Finding the strain along [0001] under uniaxial stress at which TaMoN2 (P3m1) reaches a chosen uniaxial stress

We wish to determine the strain along [0001] under uniaxial stress that brings the uniaxial stress of TaMoN2 (P3m1) to 6.3 GPa, to within 0.6 GPa. The calculations are made in VASP 6.6.1 with r2SCAN. Only the settings -1, -0.5, +0.5 and +1 % are available for the calculations.

Our starting point is -1 %, which gives -6.6 GPa.

Our result is too low, and we use what is known to decide the next step. As more stretching needs more tensile stress, the appropriate setting is -0.5 %. With it we obtain -3.5 GPa.

A linear estimate from the last two runs places the target near +1.08 %. The closest setting we can use is +1 %, and there the result is 6.0 GPa.

The value agrees with the target of 6.3 GPa within the tolerance, which concludes the search after three runs.